Screening crystals of four elements for a specified volume per atom

The target is a volume per atom of 11.9 Å³, within 0.7 Å³, among 9 crystals of four elements. Calculations with PBEsol in VASP were done for one candidate at a time. For each candidate, the known mean atomic mass is shown in the table below.

```
candidate	structure	mean atomic mass (u)
Al3In2Sb3As2	Cm	82.6
GaIn3SbAs3	Pm	95.1
NbWSi2Ge2	C2/m	79.7
ZrTi2WN4	P2/m	53.4
Mg2Cd4Te3S3	P3m1	81.4
ZrHf2SnO8	Pm	57.9
Al3GaInSb5	Cm	87.4
CoCuAgSn	Pmmm	87.3
GaB3Sb2As2	P3m1	61.9
```

Among crystals of four elements, previous results show that the volume per atom is mostly larger where the mean atomic mass is higher, so the choice was guided by the mean atomic mass.

I began with GaB3Sb2As2, which gives 17.9 Å³. The value is above the target, so the next candidate has a lower mean atomic mass. This is ZrTi2WN4 (53.4 u), which gives 10.1 Å³. The last two results give a linear estimate of about 55.4 u for the mean atomic mass. Among those left, ZrHf2SnO8 comes nearest at 57.9 u, and its result is 11.5 Å³. Since this is within the tolerance, the search ended here with the crystal that was being looked for, having needed three runs.